We looked among 11 crystals that contain antimony for one whose effective electron mass came to 0.123 mₑ, within 0.005 mₑ, calculating one candidate after another with r2SCAN+rVV10 in VASP. Before these calculations, the crystal structures had been relaxed with PBE.

Below are the candidates together with their band gap, as found in earlier calculations.

<table>
<tr><th>candidate</th><th>band gap (eV)</th></tr>
<tr><td>LaScSb2O6 (R3m)</td><td>3.67</td></tr>
<tr><td>Mg6BiSbAs2 (Fmm2)</td><td>0.47</td></tr>
<tr><td>K4Ag2BiSb (Amm2)</td><td>1.29</td></tr>
<tr><td>Cs4Ag2BiSb (Amm2)</td><td>1.20</td></tr>
<tr><td>KNa2SbI6 (P4/m)</td><td>0.42</td></tr>
<tr><td>CsK3Ag2BiSb (Pm)</td><td>1.13</td></tr>
<tr><td>Cs2K2Ag2BiSb (Pm)</td><td>1.21</td></tr>
<tr><td>Al6Sb3As2P (Cm)</td><td>0.77</td></tr>
<tr><td>Cs3KAg2BiSb (Pm)</td><td>1.18</td></tr>
<tr><td>KNa2SbCl6 (P4/m)</td><td>1.33</td></tr>
<tr><td>Al6Sb3AsP2 (Cm)</td><td>0.76</td></tr>
</table>

For crystals that contain antimony, earlier results suggested that a larger band gap usually meant a larger effective electron mass, so the search followed that lead. The first candidate was Cs3KAg2BiSb, with an effective electron mass of 0.240 mₑ. That was too high, so the next candidate had a smaller band gap: Mg6BiSbAs2, with 0.47 eV. It gave 0.124 mₑ. The match was close enough to 0.123 mₑ, and the search among the crystals ended with this one.